For Hf2Ta2NbC5 (R-3m), a strain normal to the plane of 1.766 % is wanted, within 0.200 %. The biaxial strain in the (0001) plane that gives it is found from SevenNet-l3i5 calculations in SevenNet 0.13.0. Calculations can be carried out at -2, -1, +1 and +2 %, and at no other settings.

The search is started at +1 %. The result is −0.801 %.

−2 % is chosen next. The reason is that the current value is too low and a crystal that is stretched in a plane usually gets thinner across it. The run at −2 % gives 1.641 %.

The result is close enough to 1.766 %, and the search is complete.